Target: a mean nearest-neighbour distance of 2.1508 Å within 0.0100 Å, among 12 crystals of space group P6_3/mmc that contain nitrogen. Each candidate is calculated in turn with PBEsol in Quantum ESPRESSO 7.5.

Each candidate with its mean atomic mass, known beforehand:

```
candidate  mean atomic mass (u)
Ba3NaN                       90
MgVN2                        26
Ti4CrN3                      36
HfMo2N3                      69
CoCN2                        25
BeReN2                       56
VMo2N3                       47
WN                           99
Ta2NbN3                      83
Li3N                          9
CrMo2N                       64
MgReN2                       60
```

For crystals of space group P6_3/mmc that contain nitrogen, earlier results link a higher mean atomic mass mostly to a larger mean nearest-neighbour distance. The choice of candidates follows this.

Candidate 1 is MgVN2, with a mean nearest-neighbour distance of 2.0564 Å. Since the target is undershot, the next candidate is Ti4CrN3, whose mean atomic mass is higher at 36 u, and it returns 2.1567 Å. Match found after two runs: this crystal meets 2.1508 Å within tolerance.